Finding the pressure that gives Mg3Zn3Cd2O8 (Cm) a chosen mean nearest-neighbour distance

For Mg3Zn3Cd2O8 (Cm) I look for the pressure at which the mean nearest-neighbour distance comes to 1.965 Å, within 0.002 Å, using PBEsol calculations in VASP. My calculations are limited to the following settings: 0, 3, 6 and 12 GPa.

To start, I take 12 GPa and get 1.943 Å. So far the result is too low, and I know that pressure usually brings the atoms closer together. That points me to 6 GPa. It gives 1.965 Å. The result lies within the tolerance of the target, so I am done after two runs.